Which of the films that contain gallium has the wanted ionisation energy

Calculations with PBEsol in GPAW with local orbitals are used to search 10 films that contain gallium. The target is an ionisation energy of 4.87 eV, with a tolerance of 0.02 eV. One candidate is calculated at a time.

Earlier calculations give the band gap for every candidate. The following table lists them.

| candidate | crystal structure | film | band gap (eV) |
|---|---|---|---|
| AlGa3Sb4(11-20) | P3m1 | 6.5 Å | 0.48 |
| Ga3InSbAs3(010) | Cm | 6.2 Å | 0.19 |
| AlGa2BAs4(11-20) | P3m1 | 3.8 Å | 1.36 |
| Ga2SbAs(11-20) | R3m | 4.2 Å | 1.29 |
| AlGaSbAs(11-20) | R3m | 12.6 Å | 0.67 |
| GaAlAs2(11-20) | P3m1 | 4.0 Å | 1.90 |
| GaAgTeSe(11-20) | P3m1 | 5.8 Å | 0.96 |
| AlGaInBiSb4(100) | I-4 | 12.8 Å | 0.58 |
| GaCuS2(11-20) | P3m1 | 3.7 Å | 2.06 |
| GaSb(110) | zinc blende | 8.6 Å | 0.59 |

We draw on earlier results for films that contain gallium. In these, a larger band gap usually comes with a higher ionisation energy. The search is guided accordingly. The starting candidate is Ga2SbAs(11-20). The value obtained is 4.92 eV. The value is too high. A smaller band gap is called for, so GaAgTeSe(11-20) comes next (0.96 eV). The result is 5.31 eV. Contrary to the guide, GaAgTeSe(11-20) took us further from the target. Evidently the band gap does not decide everything. We go on. Being too high, this pointed to a crystal with a smaller band gap. The choice was Ga3InSbAs3(010), with 0.19 eV, and it gave 4.87 eV. The result matches the target of 4.87 eV. This crystal is the one sought.